## Finding the biaxial strain in the (0001) plane at which Zn3GeO4 (R3m) reaches a target volume per atom

We sought the biaxial strain in the (0001) plane at which the volume per atom of Zn3GeO4 (R3m) reaches 12.578 Å³, within 0.010 Å³, using rev-vdW-DF2 calculations in Quantum ESPRESSO. Runs can be carried out only at -1, -0.5, 0, +0.5 and +1 %, with no intermediate settings.

We began at 0 %, which yields 12.505 Å³. So far the value is too low. It is known that stretching a crystal usually gives it more volume, and the search therefore continues with +0.5 %, for which we obtain 12.578 Å³. Since this is within the tolerance, the search is complete after two runs.